Finding the pressure that gives WS2 (P6_3/mmc) a chosen band gap

The aim is to find the pressure at which WS2 (P6_3/mmc) has a band gap of 0.645 eV, within 0.009 eV. Each run is a PBEsol calculation in CP2K 2026.2. The crystal structures were relaxed beforehand with PBE+D3(BJ). Runs can only be done at 0, 1, 2 and 3 GPa.

The search starts at 0 GPa. The result is 0.826 eV. The first run used a setting at one end of the range, and its result was too high. Only settings on one side of it remain. The next run uses 2 GPa and gives 0.693 eV. A straight line through the last two points crosses the target at about 2.7 GPa. Of the available settings, 3 GPa is nearest. It gives 0.639 eV. This is within the tolerance. The search is complete.